Which pressure gives Ti3VSi2Ge2 (Pmmm) a mean nearest-neighbour distance of 2.5321 Å, within 0.0020 Å, is determined here by calculations with r2SCAN in the unnamed plane-wave code. Runs could be performed at 0, 4, 8 and 12 GPa and at no other settings.

To begin with, a run at 0 GPa gives 2.5735 Å. The value so far was too high. Since pressure usually brings the atoms closer together, the next run moved to 8 GPa, which gave 2.5451 Å. By a linear estimate from the last two runs, the target lies at about 11.7 GPa. At 12 GPa, the nearest setting available, the value is 2.5325 Å. Since this is within the tolerance of the target value, the search was complete after three runs.